Calculations with r2SCAN-L in VASP were used to find the strain along [001] under uniaxial stress at which FeNi (P4/mmm) attains a Fermi velocity of 4.70 ×10⁵ m/s, within 0.01 ×10⁵ m/s. Results can be obtained at -2.4, -1.2, 0, +1.2 and +2.4 %, and at no other settings.

At −1.2 %, the first calculation yielded 4.78 ×10⁵ m/s. As the value was too high and the direction of change was not yet known, a second run was made at −2.4 %. It gave 4.70 ×10⁵ m/s. This result is within the tolerance, so the search was concluded.